In this exercise, we look for the share of Co replaced by Ir at which Co3PdSi8 (Cmmm) has a density of 6.14 g/cm³, to within 0.10 g/cm³. The calculations use MACE-MPA-0 in MACE. In this exercise, calculations are limited to 0, 33.3, 66.7 and 100 %.

The first run, at 100 %, gives 7.95 g/cm³. With 66.7 %, the next run gives 7.11 g/cm³. This is the only direction left, because the first run used the last setting at one end of the range and its value was too high. From a straight line through the last two points, the target should lie near 28 %. The closest setting we can use is 33.3 %, and there the result is 6.19 g/cm³. That meets the target of 6.14 g/cm³ within the tolerance, and the search ends.